**Tuning the band gap of Al2Ga3AsP4 (Cm) by strain along [001] under uniaxial stress**

Which strain along [001] under uniaxial stress gives Al2Ga3AsP4 (Cm) a band gap of 2.35 eV, within 0.01 eV? Runs with GLLB-SC in GPAW 26.7.0 settle it. The calculations use structures relaxed previously with PBEsol. The available settings are 0, +1, +2 and +3 %, and no others.

We start at 0 % and obtain 2.47 eV. Since the first run, at an extreme setting, came out too high, the search can only move in one direction. +1 % is next and yields 2.42 eV.

A straight line through the last two results points to roughly +2.4 %. We take +2 %, the nearest setting available, and get 2.35 eV. The result is close enough to 2.35 eV, and the search ends here.